## Which of the crystals that contain hafnium has the wanted Young's modulus?

Among 11 crystals that contain hafnium, we look for one with a Young's modulus of 397.84 GPa, within 10.00 GPa. The Young's modulus is calculated with PET-MAD-S 1.6 using UPET 0.3.1, for one candidate after another.

We begin with what is already known. Earlier calculations provide the formation energy for every candidate, and these values are collected here.

| candidate | formation energy (eV/atom) |
|---|---|
| HfTiPt2S8 (C2/m) | −0.9889 |
| Hf2SiN4 (I-42d) | −1.6346 |
| ScHfN2 (R-3m) | −2.1434 |
| HfWCN (P4/mmm) | −0.7409 |
| Hf3TaC4 (P-43m) | −0.4874 |
| ZrHfGeN (R3m) | −1.2613 |
| Ca4ZrHf3Te12 (P-1) | −1.2808 |
| HfPtGe (half-Heusler) | −1.0602 |
| Hf2NbCN2 (Immm) | −1.5045 |
| Hf3Ru3As2P (P-6) | −0.9501 |
| HfTi3CN3 (R3m) | −1.7571 |

Since earlier results for crystals that contain hafnium show that a higher formation energy mostly goes with a lower Young's modulus, we can use the formation energy to guide the choice.

We begin with HfWCN. Its Young's modulus comes out as 312.37 GPa. Below the target: a lower formation energy is needed, and HfPtGe, at −1.0602 eV/atom, gives 147.34 GPa. The result for HfPtGe moved away from the target, against the rule of thumb. So the formation energy is not all that counts. The search continues. As the value falls short of the target, a crystal with a lower formation energy is chosen next. This is ScHfN2, at −2.1434 eV/atom, and the result is 394.77 GPa. That is close enough to 397.84 GPa, and the search ends with this crystal.